### Looking through crystals of space group P-43m for a set value of band gap

Runs with r2SCAN in the unnamed plane-wave code are made on 16 crystals of space group P-43m, one candidate at a time, to find one with a band gap of 1.52 eV to within 0.10 eV.

From earlier work, the formation energy of each candidate is as follows.

| candidate | formation energy (eV/atom) |
|---|---|
| Be4Se3O | -1.1646 |
| Mg3ZnTe4 | -0.9225 |
| Zn3Sb2P4 | 0.1831 |
| Mg3ZnSe4 | -1.2996 |
| InAu4Pd7 | 0.1708 |
| B4PN3 | -0.5937 |
| Al4Ni5Cu7 | -0.2923 |
| Li4Zn4As3P | -0.6314 |
| Mg3ZnS4 | -1.4865 |
| Hg4TeS3 | -0.1959 |
| V4Fe4Bi3Sb | 0.2329 |
| Zr4Ni3PdSn4 | -0.7788 |
| CuAg3I4 | -0.3928 |
| K5Li3O4 | -1.1341 |
| Y4Pt4Ge3Sn | -1.0301 |
| Pt4Si3Ge5 | -0.3053 |

Earlier results for crystals of space group P-43m show that those with a higher formation energy mostly have a smaller band gap, which guides the choice here.

1. First up is InAu4Pd7, which gives 0.00 eV.
2. Since that is too low, B4PN3 is run next for its lower formation energy (-0.5937 eV/atom). It gives 2.11 eV.
3. By a linear estimate the target sits at a formation energy of about -0.3799 eV/atom, so the next candidate is CuAg3I4, with -0.3928 eV/atom, the nearest of those left. Result: 1.55 eV.

That is the one. Three runs in all.